Which of 15 crystals that contain iodine has an elastic constant C12 of 18 GPa, within 1 GPa? We calculate the elastic constant C12 with PBEsol in SIESTA, one candidate at a time.

The table below lists the formation energy for each candidate, taken from earlier calculations.

| candidate | structure | formation energy (eV/atom) |
|---|---|---|
| RbICl2 | R-3m | -1.38 |
| Li4IN | R-3m | -0.87 |
| Ag3IO | Pm-3m | -0.15 |
| RbAg3IBrCl2 | P4/mmm | -0.71 |
| Zn2PI | P3m1 | -0.28 |
| K3IO | Pm-3m | -1.46 |
| Cs3RbIBrCl2 | P4/mmm | -2.09 |
| KICl2 | R-3m | -1.32 |
| BaNa2IN | P4/mmm | -0.81 |
| La2I3Br3 | P-6 | -2.11 |
| Na3IO | Pm-3m | -1.41 |
| Ca2PI | R-3m | -1.61 |
| Ba2PI | R-3m | -1.68 |
| Ag2I3 | R-3c | -0.38 |
| KNaI2 | R-3m | -1.67 |

We pick candidates with one trend in mind. In earlier results for crystals that contain iodine, a higher formation energy mostly came with a higher elastic constant C12.

The first candidate is Cs3RbIBrCl2, and its elastic constant C12 comes out as 5 GPa.

That is too low, so the next candidate should have a higher formation energy: Ca2PI, with -1.61 eV/atom. It gives 22 GPa.

A straight line through the last two results puts the target at a formation energy of about -1.72 eV/atom. Of the remaining candidates, Ba2PI (-1.68 eV/atom) comes nearest, and it gives 18 GPa.

The result is within the tolerance, and this crystal is the one the search was after.